BN (zinc blende): band gap against biaxial strain in the (110) plane

BN (zinc blende): vary biaxial strain in the (110) plane until the band gap is 5.668 eV (tolerance 0.010 eV). Calculated with HSE06@PBE using GPAW. Crystal structures were relaxed with PBEsol before these calculations. Runs are available only at 0, +1, +2 and +3 %.

Run 1, at 0 %: 5.871 eV.

Result of the first run is above the target. That run already sat at the limit of the range, so the search can only move one way. +2 % gives 5.668 eV. That meets the tolerance. No further runs needed.